The question here is which of 11 crystals of space group Cmmm has a shear modulus of 13.4 GPa, within 3.0 GPa. The shear modulus is calculated for one candidate at a time with SevenNet-l3i5 in SevenNet 0.13.0. Each candidate's volume per atom has been calculated before, and the table below summarizes these results.

```
candidate	volume per atom (Å³)
Pb4TeSe3	31.38
ScTaO4	12.20
Co3PtSi8	13.52
ThLaPt4Si4	18.37
Na7InO4	17.46
ScNbO4	12.31
La2CdCu2	24.49
Mg3ZnO4	9.79
Cd3SnS4	21.79
LaTaO4	15.08
YTaO4	13.66
```

The choice is guided by earlier results for crystals of space group Cmmm, where the shear modulus is mostly lower when the volume per atom is larger. The first candidate is ScNbO4, whose shear modulus comes out as 81.1 GPa. Since the result lies above the target, a crystal with a larger volume per atom is taken next: La2CdCu2, at 24.49 Å³, which gives 13.4 GPa. Since the result lies within the tolerance around the target of 13.4 GPa, this crystal is the one sought, and the search is complete.